## TbSe (rock salt): adjusting biaxial strain in the (001) plane to reach a target in-plane stress

At which biaxial strain in the (001) plane does the in-plane stress of TbSe (rock salt) reach -1.896 GPa, within 0.300 GPa? We answer this with CHGNet 0.3.0 calculations in the chgnet package. Only the settings -2, -1, +1 and +2 % are available, so the search is limited to these values.

First setting: +1 %. Result: 1.690 GPa. The value so far is too high. Since more stretching needs more tensile stress, we move to -2 %, which gives -3.850 GPa. The linear estimate from the last two runs puts the target near -0.9 %. We run at -1 %, the closest setting available, and get -1.733 GPa. The result matches the target within the tolerance, so we stop here.